My aim in this section is to find the pressure at which LuAl2BiO6 (Fm-3m) attains a mean nearest-neighbour distance of 1.986 Å, to within 0.001 Å. The calculations were done with PBEsol, using VASP. Calculations are available only at the following settings: 0, 3, 6 and 9 GPa.

I started the search at 0 GPa, where the value comes out as 2.003 Å. The value so far is too high. Since pressure usually brings the atoms closer together, I move to 3 GPa, which gives 1.994 Å. Drawing a straight line through the two most recent points, I expect the target at about 5.7 GPa. The nearest setting I can use is 6 GPa, giving 1.985 Å. This lies within the tolerance of the target, so I end the search here, after three runs.